Finding the biaxial strain in the (0001) plane that gives SiGe3 (P3m1) a chosen strain normal to the plane

Using r2SCAN in VASP 6.6.1, we look for the biaxial strain in the (0001) plane at which SiGe3 (P3m1) has a strain normal to the plane of −0.205 %, give or take 0.040 %. Only the settings -1.5, -0.75, +0.75 and +1.5 % can be used for runs.

The first run, at +1.5 %, gives −0.409 %. The current value is too low. Since a crystal that is stretched in a plane usually gets thinner across it, the next setting has to lie on the side that corrects this, which is +0.75 %. It gives −0.194 %. That is close enough to −0.205 % to fall within the tolerance, and the search stops after two runs.